The question is at which biaxial strain in the (001) plane the in-plane stress of KLaTiO4 (P4/nmm) reaches 1.750 GPa, within 0.200 GPa. I answered it with CHGNet 0.3.0 calculations in the chgnet package. The setup allows runs at -2, -1, +1 and +2 % and at no other settings.

The first run, at +1 %, gives 1.283 GPa. The value so far is too low. Since more stretching needs more tensile stress, the next run was +2 %, which gave 2.259 GPa. There is no setting that meets 1.750 GPa within the tolerance. The results for the neighbouring settings +1 % and +2 % lie on either side of it, and neither is close enough. +1 % is the closer one, at 1.283 GPa. Joining the two results with a straight line gives about +1.5 % for the target.